Here we look for a crystal with a mean nearest-neighbour distance of 2.0052 Å, within 0.0300 Å, among 14 crystals of 5 elements. One candidate at a time is calculated with SCAN using VASP 6.6.1.

As a starting point, the known mean atomic mass of every candidate is listed in the table below.

| candidate | mean atomic mass (u) |
|---|---|
| KPTeH2O3 (Cm) | 30.96 |
| BaSrZrHfO6 (F-43m) | 59.07 |
| Ti2Al2Cu2PtRh (P-4m2) | 71.85 |
| La6Ag2SiGeS14 (P3) | 66.61 |
| BaWMoPbO8 (I-4) | 62.69 |
| Al3B3SbP2N3 (P31m) | 28.26 |
| K2ZrAlBO6 (R3m) | 27.56 |
| KLiTaNbO6 (R3) | 41.59 |
| BaSrZrHfO6 (P2/m) | 59.07 |
| Al2In4B2Sb3As5 (Amm2) | 79.67 |
| Si2Ge3SnPbC (Pm) | 76.50 |
| BaSrHfSnO6 (F-43m) | 61.81 |
| Sr2Pd4BiAsP2 (Amm2) | 94.68 |
| AlGaIn2As2P2 (Pm) | 67.27 |

Since earlier results for crystals of 5 elements show that a higher mean atomic mass mostly comes with a larger mean nearest-neighbour distance, the mean atomic mass gives us a hint about where to look.

As a first try, Al2In4B2Sb3As5 gives 2.3729 Å.

The value lies above the target. A crystal with a lower mean atomic mass is therefore next: BaSrZrHfO6 (F-43m), whose mean atomic mass is 59.07 u. It gives 2.2379 Å.

That is too high, so next is a crystal with a lower mean atomic mass: KPTeH2O3, at 30.96 u. It gives 1.5546 Å.

Using a straight line through the two latest results, the estimate is a mean atomic mass of about 49.50 u. Of the candidates left, KLiTaNbO6 (41.59 u) is closest, and its result is 1.9965 Å.

That value is close enough to the target of 2.0052 Å, and this crystal is the one the search was after. It took four runs.